### Density of crystals of three elements: locating a target value

Which of the 16 crystals of three elements has a density of 4.362 g/cm³, within 0.300 g/cm³, is found by calculating candidates in turn with PBE in the unnamed code. The table below gives the known mean atomic mass of each candidate.

```
candidate         structure  mean atomic mass (u)
NaTaO                  Cmmm                    73
Sr2TeO                P-6m2                    80
SrWN2                  R-3m                    75
Zn2Cd3Se5             I-4m2                    86
CsPbCl3                 R32                    89
In2SiH2               P-6m2                    52
In4SbAs3              I-42m                   101
Mg3SnO                Pm-3m                    42
Be4Pt2Os             P6/mmm                    88
GaIn2As3             P6_3mc                    87
AlFeB3     cubic perovskite                    23
TaInS3     cubic perovskite                    78
MgPtS3                 Amm2                    63
CaHfAs2               P-3m1                    92
Al3B2P               P6/mmm                    22
Al2HCl                 Pmmn                    23
```

For crystals of three elements, earlier results indicate that the density is mostly higher where the mean atomic mass is higher. The choice of candidates follows this trend.

1. For Al2HCl, the first candidate, the calculated density is 1.856 g/cm³.
2. The last result is too low, so the next candidate has a higher mean atomic mass: In2SiH2, with 52 u. It gives 4.396 g/cm³.

This is the crystal that was looked for. The search took two runs.